# Which of the crystals that contain beryllium has the wanted band gap

The question is which of 15 crystals that contain beryllium has a band gap of 2.4 eV, within 0.3 eV. We calculate the band gap one candidate at a time, with SCAN in VASP.

From earlier calculations we already know the mean nearest-neighbour distance of every candidate. They are collected here.

| candidate | structure | mean nearest-neighbour distance (Å) |
|---|---|---|
| BeTe | wurtzite | 2.4400 |
| ZnBeSn2As4 | I-42m | 2.3837 |
| Li2Be2SbAs | P-6m2 | 2.4975 |
| BeSe | zinc blende | 2.2318 |
| Be2Cd2Te3Se | R3m | 2.4629 |
| MgBe2P2 | P-3m1 | 2.2939 |
| BeS2 | Cccm | 2.0850 |
| BeS | zinc blende | 2.1044 |
| ZnBeS2 | P-4m2 | 2.1779 |
| MgBe2As2 | P-3m1 | 2.3827 |
| Be2TeSe | P-4m2 | 2.3101 |
| BeSO4 | I-4 | 1.4886 |
| Na2Be2SbAs | P-6m2 | 2.5957 |
| BeO | zinc blende | 1.6418 |
| Mg2BeCd2HgSe6 | Pm | 2.4737 |

In earlier results for crystals that contain beryllium, the mean nearest-neighbour distance and the band gap mostly move in opposite directions: a larger mean nearest-neighbour distance tends to come with a smaller band gap. This informs which candidate we take.

For MgBe2As2, the first candidate, the band gap is 0.8 eV. That is too low, so we turn to a crystal with a smaller mean nearest-neighbour distance: ZnBeS2, whose mean nearest-neighbour distance is 2.1779 Å. It gives 3.5 eV. If we draw a straight line through the last two results, the target falls at a mean nearest-neighbour distance of roughly 2.2613 Å. The closest candidate left is BeSe, at 2.2318 Å, which yields 3.1 eV. We are above the target, so we move to a larger mean nearest-neighbour distance and take Be2TeSe (2.3101 Å). The result is 2.2 eV. This is the crystal we were looking for, and the search ends here.